Which of 8 crystals of three elements has a maximum zone-centre phonon frequency without LO shift of 298.4 cm⁻¹, within 20.0 cm⁻¹? I calculate the maximum zone-centre phonon frequency without LO shift with PET-OMat-S in UPET, one candidate at a time. For each candidate, the bulk modulus is known from earlier calculations and is given here.

```
candidate,structure,bulk modulus (GPa)
RuMoN2,R-3m,299.68
Mg3Fe3As4,P-43m,60.09
Mg2WB6,P6/mmm,192.93
AlNiCu,half-Heusler,114.46
TaMo3N2,C2/m,270.34
Co5CuTe8,F-43m,72.90
KNaSi7,P3m1,34.21
Hg8Se3S5,P3m1,44.99
```

Earlier results on crystals of three elements link a higher bulk modulus to a higher maximum zone-centre phonon frequency without LO shift in most cases, and I rely on that when picking candidates. First I calculate Hg8Se3S5, which gives 256.4 cm⁻¹. To bring the value up, I go to a crystal with a higher bulk modulus: Mg3Fe3As4 (60.09 GPa). It gives 292.3 cm⁻¹. So this is the crystal the search was after, and I stop here.